Among 11 crystals of space group R3, we seek one whose maximum zone-centre phonon frequency without LO shift is 628.90 cm⁻¹, to within 20.00 cm⁻¹. Runs in MACE with MACE-MPA-0 give the maximum zone-centre phonon frequency without LO shift candidate by candidate. The mean nearest-neighbour distance of each candidate is known from earlier calculations and appears below.

| candidate | mean nearest-neighbour distance (Å) |
|---|---|
| Gd2AlGaO6 | 2.015 |
| ZrZn2SiO6 | 1.883 |
| NaLiNb2O6 | 1.975 |
| NaLiTa2S6 | 2.394 |
| Nb3CoAgMo3 | 2.532 |
| Ti2AgSbO6 | 1.979 |
| In3BiO6 | 2.185 |
| ScAl2GaS6 | 2.414 |
| BaSrScSbO6 | 2.169 |
| WMoN2 | 2.171 |
| Pt3PO4F3 | 1.823 |

The choice follows a trend seen in earlier results for crystals of space group R3. Those with a larger mean nearest-neighbour distance mostly have a lower maximum zone-centre phonon frequency without LO shift.

The first candidate is Ti2AgSbO6, with a maximum zone-centre phonon frequency without LO shift of 679.95 cm⁻¹. Since the value is too high, we choose Gd2AlGaO6, whose mean nearest-neighbour distance is larger at 2.015 Å. Its result is 630.94 cm⁻¹. This crystal meets the target of 628.90 cm⁻¹. The search ends after two runs.